Which of 10 crystals of space group R3m has a heat capacity at 300 K of 23.86 J/(K·mol of atoms), within 0.20 J/(K·mol of atoms)? We calculate the heat capacity at 300 K for one candidate at a time, using PET-OMAD-S in UPET. Before we begin, it helps to see what is known. Earlier calculations give the following mean nearest-neighbour distances for the candidates.

| candidate | mean nearest-neighbour distance (Å) |
|---|---|
| InAlN2 | 1.95 |
| AlBP2 | 2.07 |
| GaInAsP | 2.43 |
| YScN2 | 2.13 |
| In2AsP | 2.57 |
| AlGa3P4 | 2.36 |
| AlBAs2 | 2.18 |
| ZnCdTe2 | 2.68 |
| ZnCdSe2 | 2.49 |
| AlBSb2 | 2.38 |

For crystals of space group R3m, earlier results suggest a pattern. Where the mean nearest-neighbour distance is larger, the heat capacity at 300 K is mostly higher as well. We let this guide the search.

1. We start the search with AlBAs2 and obtain 20.57 J/(K·mol of atoms).
2. We are below the target, so the next crystal should have a larger mean nearest-neighbour distance. ZnCdSe2 fits, with 2.49 Å, and gives 23.98 J/(K·mol of atoms).

This crystal meets the target of 23.86 J/(K·mol of atoms). The search took two runs.